The question is which of 12 crystals that contain oxygen has a density of 4.660 g/cm³, within 0.100 g/cm³. I calculated candidates one at a time using SevenNet-0 in SevenNet 0.13.0. For each candidate the mean atomic mass is already known and given here.

```
candidate	mean atomic mass (u)
TaHgO3 (cubic perovskite)	86
SrHfTi2O6 (R32)	46
Mg6ZnCd3O10 (Pm)	35
Ti2SiGeO8 (C2/m)	27
Ca2SiO4 (Pnma)	25
ZrHfO4 (P-42_1m)	56
CuSbSO (R3m)	58
Hf2TiSnO8 (P2)	54
PbSO4 (Pmn2_1)	51
Al2Ga2SnO8 (C2/m)	34
Ba3GaPO7 (P6_3mc)	52
Cu6AsPO8 (P23)	38
```

For crystals that contain oxygen, earlier results point to a pattern: a higher mean atomic mass usually comes with a higher density. That is what I went by here.

First candidate: Cu6AsPO8, with 5.670 g/cm³. Since the result is above the target, I picked Ti2SiGeO8, with a lower mean atomic mass of 27 u. Its result is 4.591 g/cm³. This crystal is the match, and the search is finished after two runs.